We have 12 crystals of space group R-3m and want one with a density of 1.64 g/cm³, give or take 0.30 g/cm³. The density is obtained from PBE calculations in the unnamed code, for one candidate after another.

The mean atomic mass is already known for every candidate and is listed below.

\begin{tabular}{lr}
\hline
candidate & mean atomic mass (u) \\
\hline
Cu2H & 42.7 \\
Na2H3 & 9.8 \\
Ti3W2 & 102.3 \\
BiAsTe2 & 134.8 \\
Sb2As3 & 93.7 \\
Sn3O2 & 77.6 \\
SnC2 & 47.6 \\
Rb & 85.5 \\
Y & 88.9 \\
Ca2F3 & 27.4 \\
Mg5Se2 & 39.9 \\
Sc4As3 & 57.8 \\
\hline
\end{tabular}

In earlier results for crystals of space group R-3m, candidates with a higher mean atomic mass have mostly had a higher density, which points the search in a useful direction.

We calculate Y first and obtain 4.55 g/cm³. The result lies above the target. We therefore move to SnC2, with a lower mean atomic mass of 47.6 u, and obtain 5.79 g/cm³. Here the rule of thumb fails, since SnC2 moves the result away from the target. We bear in mind that the mean atomic mass is not all that counts and continue. To bring the value down, we pick Na2H3, whose mean atomic mass of 9.8 u is lower. This yields 1.45 g/cm³. This result is within the tolerance of the target value, so the search stops, having needed three runs.